The question here is which of 9 crystals of space group C2 has a band gap of 3.30 eV, within 0.20 eV. We calculate the band gap one candidate at a time with PBEsol in Quantum ESPRESSO.

Earlier calculations give us the formation energy of every candidate, as listed here:

```json
[
  {"candidate": "ZrSi3O8", "formation energy (eV/atom)": -2.938},
  {"candidate": "Sc2BiSbS4", "formation energy (eV/atom)": -1.256},
  {"candidate": "Si2GeSnO8", "formation energy (eV/atom)": -2.178},
  {"candidate": "Al3GaIn6P10", "formation energy (eV/atom)": -0.322},
  {"candidate": "Ga2In4As5P", "formation energy (eV/atom)": -0.222},
  {"candidate": "AuAsP2S7", "formation energy (eV/atom)": -0.061},
  {"candidate": "TaNb7C4N4", "formation energy (eV/atom)": -0.824},
  {"candidate": "Li4YTaO6", "formation energy (eV/atom)": -2.708},
  {"candidate": "CaCu2GeSe2S2", "formation energy (eV/atom)": -0.686}
]
```

Earlier results give a useful rule for crystals of space group C2: where the formation energy is higher, the band gap is mostly smaller. We let this guide the choice.

We begin with CaCu2GeSe2S2. The calculation gives 0.91 eV. With the value below the target, Si2GeSnO8 is tried next for its lower formation energy of −2.178 eV/atom. The result is 3.41 eV. So this crystal is the one we wanted, and we are done.